**Finding the biaxial strain in the (010) plane that gives SnPbF4 (C222_1) the wanted band gap**

The target is a band gap of 4.120 eV for SnPbF4 (C222_1), within 0.008 eV, and the setting to be found is the biaxial strain in the (010) plane. All runs use HSE06@PBE in GPAW. The calculations were performed on crystal structures previously relaxed with r2SCAN. Only the settings -2, -1, 0, +1 and +2 % can be used for the calculations.

A first run at -2 % gives 4.057 eV. The starting setting sat at the edge of what is available, and the value it produced is too low. That leaves only settings on one side. Running 0 % next gives 4.125 eV. This is within the tolerance, so the search ends here after two runs. By interpolation between the runs, the setting for exactly 4.120 eV is about -0.15 %.